This search looks for the biaxial strain in the (001) plane at which the density of Hf2Cu (I4/mmm) equals 12.590 g/cm³, with a tolerance of 0.010 g/cm³. The calculations are done with SevenNet-l3i5 in SevenNet 0.13.0. The accessible settings are limited to -1.6, -0.8, 0, +0.8 and +1.6 %.

At 0 %, the starting point, the result is 12.433 g/cm³.

It is established that stretching a crystal usually lowers its density. With the value so far too low, the search continues at -1.6 %. The result is 12.584 g/cm³.

The search ends here, after two runs. The result is within the tolerance.